Screening films that contain arsenic for a target ionisation energy

The target is an ionisation energy of 4.652 eV, within 0.030 eV, among 12 films that contain arsenic. We evaluate the candidates singly with PBE in VASP.

From earlier calculations, the band gap of each candidate is known:

```
candidate             crystal structure                    film  band gap (eV)
In4CdAs4S(11-20)                    R3m                   8.7 Å           0.88
TlAs(110)                   zinc blende                   6.7 Å           0.23
AlAs(11-20)                    wurtzite                  16.2 Å           1.52
As2Te3(100)                        C2/m                   7.0 Å           0.57
AlB2AsP2(11-20)                    P3m1                   8.7 Å           0.52
AlGaInAs3(010)                     Imm2                   8.3 Å           1.08
LiCdAs(110)                half-Heusler                   6.7 Å           0.54
Al4AsP3(11-20)                      R3m                   7.9 Å           1.32
Al2Ga2BiSb2As(11-20)                  –  9 Å, As at the surface           0.68
Al4SbAs3(010)                        Cm                   8.3 Å           1.03
Ga4SbAs2P(010)                       Cm                   6.2 Å           0.29
AlGa3As2P2(010)                      Cm                   4.0 Å           1.83
```

The search draws on earlier results for films that contain arsenic, in which the ionisation energy is mostly higher where the band gap is larger.

We begin with AlGa3As2P2(010), which gives 5.505 eV. Too high. The next candidate, Al2Ga2BiSb2As(11-20), has a smaller band gap (0.68 eV) and yields 4.700 eV. From a linear estimate, the target lies at a band gap of about 0.61 eV. Among the candidates left, As2Te3(100) is closest with 0.57 eV, giving 4.811 eV. Contrary to the rule of thumb, As2Te3(100) takes the value further from the target. The band gap alone does not decide the outcome, and we continue. Since the value lies above the target, we choose a smaller band gap and calculate TlAs(110) (0.23 eV), which gives 4.673 eV. This crystal meets 4.652 eV, and the search concludes.